Which of 14 crystals that contain silicon has a formation energy of -0.769 eV/atom within 0.090 eV/atom? Formation energy is calculated one candidate at a time with PBEsol in VASP.

Each candidate's volume per atom is already known from earlier calculations:

```
candidate	structure	volume per atom (Å³)
CdPtSi	half-Heusler	18.55
TaSi2SnC2	P3m1	14.12
Si3GeO8	Cm	9.11
Ni3SiGe	Cmcm	12.17
TaSiGe	I4mm	15.15
HfSiGeSnO8	Imm2	10.44
NiPdSiGe	P2_1/m	13.90
Mg2SiO4	I-42d	10.99
MnSiN2	P3m1	9.46
Si2GeSnO8	Imm2	9.34
HfTaW2Si4	Pmmm	15.18
HfSi4PbN8	Pm	12.27
HfTaNb2Si8	Imm2	15.01
Ti4AlSi3	I4/mmm	14.34
```

Previous results for crystals that contain silicon mostly pair a larger volume per atom with a higher formation energy, and candidates are chosen accordingly. Starting with Mg2SiO4: formation energy -2.874 eV/atom. Since the target is undershot, the next candidate is HfTaW2Si4, whose volume per atom is larger at 15.18 Å³, and it returns -0.144 eV/atom. The last two results, joined linearly, point to a volume per atom of about 14.22 Å³. Of those left, TaSi2SnC2 is closest (14.12 Å³). Result 0.200 eV/atom. The result for TaSi2SnC2 runs against the rule of thumb, showing that more than volume per atom matters. The search continues. We are above the target, so a crystal with a smaller volume per atom comes next. For HfSi4PbN8, with 12.27 Å³, the value is -0.781 eV/atom. Match found after four runs: this crystal meets -0.769 eV/atom within tolerance.